To find a crystal with an electron affinity of 4.70 eV within 0.10 eV among 12 films that contain chlorine, candidates are calculated one after another with PBE in GPAW 26.7.0 with local orbitals. Earlier calculations give the band gap of each candidate, listed in the table below.

\begin{tabular}{lrrr}
\hline
candidate & crystal structure & film & band gap (eV) \\
\hline
Ca2ClF3(111) & – & 13 Å, Cl at the surface & 5.452 \\
BaSrCl4(110) & – & 10 Å, Sr at the surface & 4.521 \\
NaCl(110) & rock salt & 8.1 Å & 4.234 \\
CsCl(001) & – & 11 Å, Cs at the surface & 4.595 \\
Pb2ClOF(110) & Cmme & 10.6 Å & 2.709 \\
CuAgCl2(11-20) & P3m1 & 7.9 Å & 1.267 \\
CsAg2Cl3(001) & – & 11 Å, Ag at the surface & 1.377 \\
CsTl2Cl3(001) & – & 11 Å, Tl at the surface & 3.375 \\
Cs2CdCl4(100) & I4/mmm & 8.1 Å & 2.963 \\
BaPbCl4(110) & – & 10 Å, Pb at the surface & 3.495 \\
Y2Cl3(010) & C2/m & 7.7 Å & 0.196 \\
CuCl(11-20) & wurtzite & 5.7 Å & 2.130 \\
\hline
\end{tabular}

The choice is guided by earlier results for films that contain chlorine: in these, a larger band gap mostly comes with a smaller electron affinity.

The search opens with CsAg2Cl3(001), at 5.61 eV.

With the result above the target, the search moves to a larger band gap and takes Pb2ClOF(110) (2.709 eV), which gives 2.76 eV.

The last two results, taken along a straight line, suggest a band gap of roughly 1.802 eV. Among the candidates left, CuCl(11-20) with 2.130 eV is the closest match and gives 2.84 eV.

At this point the search is closed without a result. Its guiding rule and the values obtained so far require band gap between 1.377 eV and 2.130 eV. The untried candidates all lie outside this window. The nearest computed value was CsAg2Cl3(001)'s, at 5.61 eV.